Which of 8 crystals of four elements has a Debye temperature of 279.24 K, within 8.00 K? The Debye temperature is determined for one candidate at a time with CP2K using LDA. For each of the candidates, the mean nearest-neighbour distance has already been calculated in earlier work, and these values are collected in the table below.

```
candidate    structure  mean nearest-neighbour distance (Å)
YScP2O8          I-4m2                                 1.65
Al2Ga2Sb3As        R3m                                 2.56
Rb2Ca2SbAs        P4mm                                 3.15
In4SbAs2P        P-42m                                 2.61
CaScSiH          P-6m2                                 2.33
GaIn2As2P        I-4m2                                 2.50
Al2GaInSb4          Pm                                 2.65
Al2GaSb2As        Imm2                                 2.51
```

For crystals of four elements, earlier results show that the mean nearest-neighbour distance and the Debye temperature mostly move in opposite directions, with a larger mean nearest-neighbour distance usually coinciding with a lower Debye temperature, and the search made use of this.

Calculated first, Al2GaSb2As has a Debye temperature of 307.38 K.

Too high a result leads next to In4SbAs2P, whose mean nearest-neighbour distance of 2.61 Å is larger, and the calculation gives 237.60 K.

On a linear estimate from the two latest results, the target corresponds to a mean nearest-neighbour distance of roughly 2.55 Å, so Al2Ga2Sb3As (2.56 Å), the closest of those left, is calculated next and yields 296.51 K.

In this case the search was unsuccessful. Its guiding rule and the data gathered indicate that the wanted crystal would have a mean nearest-neighbour distance between 2.56 Å and 2.61 Å. Because no untested candidate lies within that interval, the search stopped at this point, with Al2Ga2Sb3As's value of 296.51 K as the nearest result.